This search goes through 11 crystals that contain tin, calculating one density at a time with r2SCAN in VASP 6.6.1, until one comes within 0.200 g/cm³ of 4.870 g/cm³.

The table below lists the mean atomic mass of each candidate, which is already known.

| candidate | mean atomic mass (u) |
|---|---|
| Ba3Ti2SnO9 (Cmm2) | 51.36 |
| Sn3Pb4Se7 (R-3m) | 124.12 |
| CoPdSn2 (P-3m1) | 100.69 |
| Si5Sn3 (R3) | 62.07 |
| SiSn2Pb (R3m) | 118.18 |
| Si5Sn2Pb (Cmm2) | 73.13 |
| HfSnSe4 (Imma) | 102.18 |
| Si3Ge3Sn2 (P3m1) | 67.45 |
| Li2MgSnSe3S (Pc) | 53.23 |
| Cs3RbAu7Sn2 (R3m) | 161.57 |
| Ni3CuAg2Sn2 (Pm) | 86.60 |

We can narrow the search with a trend seen in earlier results for crystals that contain tin: those with a higher mean atomic mass mostly also have a higher density.

For Si5Sn3, the first candidate, the calculated density is 4.512 g/cm³. Since the result is below the target, we look for a higher mean atomic mass. Si3Ge3Sn2, at 67.45 u, gives 4.555 g/cm³. That is too low. Moving to a higher mean atomic mass, we take Si5Sn2Pb, whose mean atomic mass is 73.13 u. Its result is 4.750 g/cm³. That is close enough to 4.870 g/cm³, and the search among the crystals is complete.